Which share of N replaced by P gives WN2 (P-6m2) a Debye temperature of 417 K, within 8 K? Runs with PBEsol in the unnamed plane-wave code are used to find it. Runs are available only at 0, 25, 50, 75 and 100 %.

The search starts at 0 %. The result is 687 K.
The starting setting was the most extreme one available. Its value exceeded the target. Settings on the far side do not exist, so the search moved the other way. With 50 %, the value is 547 K.
From a straight line through the last two runs, the target lies at about 96 %. At 100 %, the nearest setting, the result is 415 K.
No further runs are needed. The tolerance is met.